I looked among 13 crystals of four elements for a maximum zone-centre phonon frequency without LO shift of 676.17 cm⁻¹, within 40.00 cm⁻¹. The maximum zone-centre phonon frequency without LO shift was calculated for one candidate after another, with PET-MAD-S 1.6 in UPET.

For all candidates, the mean atomic mass was known beforehand. It is listed here.

| candidate | mean atomic mass (u) |
|---|---|
| ZrHfTaSi (Pm) | 119.69 |
| YScBN3 (C2/m) | 31.12 |
| GaCuSeS (P3m1) | 61.08 |
| LiCu4Sb2P (P4/mmm) | 66.95 |
| BaYSe2F (P4/mmm) | 80.64 |
| Ta2NbPO10 (Amm2) | 46.13 |
| Al5AgWMo (P4/mmm) | 65.32 |
| Rb2CdPbBr6 (P4/mmm) | 97.00 |
| LaSc2Ga3N6 (P3m1) | 43.50 |
| Al3B2AsN6 (P3m1) | 21.79 |
| Y2CuAuSb4 (P-4m2) | 115.67 |
| InBSbAs (P3m1) | 80.58 |
| Na8Li3InPb4 (P-6m2) | 71.77 |

For crystals of four elements, earlier results indicate that a higher mean atomic mass mostly goes with a smaller value of maximum zone-centre phonon frequency without LO shift, and I chose the candidates with this in mind.

For the first candidate, Al5AgWMo, the maximum zone-centre phonon frequency without LO shift is 361.94 cm⁻¹. That is too low, so I turned next to a crystal with a lower mean atomic mass: LaSc2Ga3N6, whose mean atomic mass is 43.50 u. It gives 660.09 cm⁻¹. This crystal meets the target of 676.17 cm⁻¹, and I ended the search here.